### The minimum direct gap of crystals of 5 elements and the search for a target value

The question is which of 12 crystals of 5 elements reaches a minimum direct gap of 0.93 eV, to within 0.09 eV. Each candidate is calculated in turn using PBE in CP2K. The calculations used crystal structures that had been relaxed beforehand with LDA. The candidates and their known mean atomic masses are listed in the table.

| candidate | structure | mean atomic mass (u) |
|---|---|---|
| HfSiGeSnO8 | I-4m2 | 44 |
| HfTiSiGeO8 | I-4m2 | 38 |
| BaSrZrSnO6 | Pmmm | 53 |
| SrTiSnPbO6 | Pmm2 | 56 |
| SrCaTi4Pb2O12 | I4/mmm | 46 |
| LaScAlBiO6 | R3 | 52 |
| ZrSnPb2S2O4 | I4/m | 75 |
| Tl2SnBiAsS6 | P3 | 91 |
| SrTiSnPbO6 | I-4 | 56 |
| Na2SnBiAsS6 | P3 | 58 |
| LaScAlInO6 | R3 | 42 |
| Cs2TiIBrCl4 | I4mm | 74 |

Earlier results for crystals of 5 elements show that those with a higher mean atomic mass mostly have a smaller minimum direct gap. This was used to guide the choice of the next candidate. We start with SrCaTi4Pb2O12, which gives a minimum direct gap of 2.01 eV. Because this is too high, we move to a higher mean atomic mass and calculate SrTiSnPbO6 (Pmm2), whose mean atomic mass is 56 u. This gives 2.70 eV. The result of SrTiSnPbO6 (Pmm2) goes against the rule of thumb and lies further from the target, so the mean atomic mass does not explain everything. The search continues. Since the value is too high, the next candidate is Tl2SnBiAsS6, with a higher mean atomic mass of 91 u. Its result is 0.93 eV. The search stopped here, since this crystal gives the required value within the tolerance.